### Adjusting strain along [100] under uniaxial stress to reach a specified transverse strain in Si3Ge5 (Pmm2)

The aim is to find the strain along [100] under uniaxial stress at which Si3Ge5 (Pmm2) has a transverse strain of 0.16 %, within 0.03 %. Each run is a Tersoff calculation in LAMMPS 22 Jul 2025. The available settings are -1.5, -0.75, +0.75 and +1.5 %, and runs at any other setting are not possible.

Run 1, at −1.5 %: 0.33 %.
Value too high. The correction follows from the fact that a crystal that is stretched in one direction usually shrinks across it, so −0.75 % is run next and gives 0.16 %.
This matches the target within tolerance. Two runs in total.